The goal is the strain along [001] under uniaxial stress at which Si8GeC7 (Pm) has a volume per atom of 11.70 Å³, to within 0.02 Å³. Each run uses PBE in GPAW. Only -2.4, -1.2, 0, +1.2 and +2.4 % are open to calculation.

We start at -1.2 % and get 11.52 Å³. Current value: too low. Because stretching a crystal usually gives it more volume, we move to +1.2 %. Result: 11.70 Å³. That is within the tolerance, so no further run is needed. Total: two runs.